Target: a band gap of 2.25 eV for GaS (single layer), within 0.01 eV. The strain along the line at right angles to a shortest lattice vector under uniaxial stress is varied, and each run is calculated with RPBE in SIESTA. The available settings are limited to -0.5, 0, +0.5 and +1 %.

A first run at -0.5 % gives 2.41 eV. With the value of the first run too high at the extreme setting, the search can proceed in one direction only. It continues with +0.5 %, giving 2.31 eV. A straight line through the last two runs reaches the target at about +1.10 %. The nearest available setting, +1 %, gives 2.26 eV. The result meets the target of 2.25 eV within tolerance, so the search stops here, after three runs.